Which of these 14 crystals that contain tantalum reaches a maximum zone-centre phonon frequency without LO shift of 659.8 cm⁻¹, within 20.0 cm⁻¹? We find out by running SevenNet-l3i5 in SevenNet on one candidate after another.

Here are the candidates with their known mean atomic mass:

```json
[
  {"candidate": "TaCoIrSi2", "structure": "Cmme", "mean atomic mass (u)": 97.65},
  {"candidate": "TaPb2BiO6", "structure": "I4/m", "mean atomic mass (u)": 90.03},
  {"candidate": "Hf2Ta3WC6", "structure": "C2", "mean atomic mass (u)": 96.31},
  {"candidate": "Ta2MnFe", "structure": "P4/mmm", "mean atomic mass (u)": 118.17},
  {"candidate": "Ta2NbVO10", "structure": "Pm", "mean atomic mass (u)": 47.55},
  {"candidate": "Ta2Al3Rh", "structure": "P6_3/mmc", "mean atomic mass (u)": 90.96},
  {"candidate": "TaWC", "structure": "P3m1", "mean atomic mass (u)": 125.60},
  {"candidate": "TaCuIr2", "structure": "P4/mmm", "mean atomic mass (u)": 157.23},
  {"candidate": "TaSiC2", "structure": "P-4m2", "mean atomic mass (u)": 58.26},
  {"candidate": "Li5Ta4O8", "structure": "F-43m", "mean atomic mass (u)": 52.15},
  {"candidate": "Ta6AlSi", "structure": "Pm-3", "mean atomic mass (u)": 142.60},
  {"candidate": "Ta3VC4", "structure": "Cmmm", "mean atomic mass (u)": 80.23},
  {"candidate": "TaGa2Ni", "structure": "I4/mmm", "mean atomic mass (u)": 94.77},
  {"candidate": "TaWSi3Ge", "structure": "P4mm", "mean atomic mass (u)": 86.95}
]
```

The choice is guided by earlier results for crystals that contain tantalum, in which those with a higher mean atomic mass mostly have a lower maximum zone-centre phonon frequency without LO shift.

1. The first candidate, TaWC, comes out at 520.3 cm⁻¹.
2. Below the target, so we choose TaCoIrSi2, whose mean atomic mass of 97.65 u is lower, and obtain 577.9 cm⁻¹.
3. Drawing a straight line through the two latest results, we expect the target near a mean atomic mass of 57.91 u. We take TaSiC2 (58.26 u) and get 724.5 cm⁻¹.
4. The last two results, joined by a straight line, suggest a mean atomic mass of about 75.64 u. Nearest among the rest is Ta3VC4 with 80.23 u, and it comes out at 673.8 cm⁻¹.

This crystal meets the target, and we stop after four runs.